Screening films with (11-20) faces for a specified surface energy

This entry documents a search among 10 films with (11-20) faces for a surface energy of 2.47 J/m² (tolerance 0.09 J/m²), evaluating candidates individually with PET-MAD-S 1.6 in UPET.

The table below lists, for each candidate, the mean nearest-neighbour distance obtained in earlier calculations.

```
candidate,crystal structure,film,mean nearest-neighbour distance (Å)
Cd3Te2Se(11-20),P3m1,4.6 Å,2.68
CdSnBiSb(11-20),R3m,9.4 Å,2.82
In2PN(11-20),P3m1,5.8 Å,2.21
Cs2PdC2(11-20),P-3m1,11.5 Å,2.14
AlIn2Sb3(11-20),P3m1,9.0 Å,2.73
AlGaAu(11-20),R-3m,6.4 Å,2.59
CdPbTeSe(11-20),R3m,8.7 Å,2.69
MgB2(11-20),P6/mmm,6.2 Å,1.89
Ti2CN(11-20),R-3m,4.5 Å,2.08
AlInSbP(11-20),R3m,6.4 Å,2.46
```

The search draws on a tendency seen in earlier results for films with (11-20) faces, where those with a larger mean nearest-neighbour distance mostly have a lower surface energy.

The search starts with AlGaAu(11-20), which gives 1.08 J/m².

This result is too low. A crystal with a smaller mean nearest-neighbour distance is therefore next. This is In2PN(11-20), with a mean nearest-neighbour distance of 2.21 Å. It gives 0.68 J/m².

In2PN(11-20) moved the result away from the target, showing that the mean nearest-neighbour distance is not all that matters. Since the result is below target, MgB2(11-20) is chosen for its smaller mean nearest-neighbour distance of 1.89 Å. It gives 2.48 J/m².

This crystal is the one that was sought, and the search ends here.